# How the thickness of a film with (010) faces was adjusted to set the minimum direct gap of Cd4Se3S (Cm)

The task was to find the thickness of a film with (010) faces that brought the minimum direct gap of Cd4Se3S (Cm) to 2.19 eV, within 0.04 eV. Each run was a PBEsol calculation done in GPAW. We could only run calculations at 4.3, 6.4, 8.5 and 10.6 Å, so we limited the search to these settings.

As a starting point we chose 8.5 Å. The result was 1.61 eV. The value was below the target, but a single run did not show the direction to move in. We tried 10.6 Å next and got 1.45 eV. That step took us away from the target. We went the other way, to 4.3 Å, and got 2.20 eV. That result fell within the tolerance of the target, and we ended the search after three runs.